Step by step: setting the minimum direct gap of BN (P6_3/mmc) with the biaxial strain in the (0001) plane

At which biaxial strain in the (0001) plane does the minimum direct gap of BN (P6_3/mmc) reach 3.996 eV? We allow a tolerance of 0.010 eV and find the answer with r2SCAN+rVV10 calculations in the unnamed plane-wave code. The settings available to us are limited to -1, 0, +1 and +2 %, so the search has to stay within these values.

The search starts at 0 %, where the result is 4.160 eV. The result is higher than we want, but one run cannot tell us the direction to take. We therefore make a second run at +2 %, which gives 3.995 eV. The result at +2 % is 3.995 eV, and this is close enough to 3.996 eV. In total we needed two runs.